Screening crystals of space group I4_1/amd for a target maximum zone-centre phonon frequency without LO shift

The aim is to find which of 9 crystals of space group I4_1/amd has a maximum zone-centre phonon frequency without LO shift of 265.9 cm⁻¹, within 20.0 cm⁻¹. The maximum zone-centre phonon frequency without LO shift is calculated with LDA in GPAW 26.7.0, one candidate at a time.

Earlier calculations provide the mean nearest-neighbour distance for every candidate. These values are collected in the following table.

| candidate | mean nearest-neighbour distance (Å) |
|---|---|
| Ge | 2.632 |
| NaAlS2 | 2.354 |
| AlAg | 2.783 |
| TiO2 | 1.915 |
| V2N | 1.915 |
| LiAg | 2.728 |
| ZrO2 | 2.041 |
| SnO2 | 2.036 |
| Bi | 3.203 |

The search is guided by a trend seen in earlier results for crystals of space group I4_1/amd, where a larger mean nearest-neighbour distance mostly comes with a lower maximum zone-centre phonon frequency without LO shift.

For LiAg, the first candidate, the result is 384.7 cm⁻¹.

As the result exceeds the target, we turn to a crystal with a larger mean nearest-neighbour distance, namely AlAg (2.783 Å), which yields 274.4 cm⁻¹.

This crystal is therefore the one that was looked for, and the search ends here.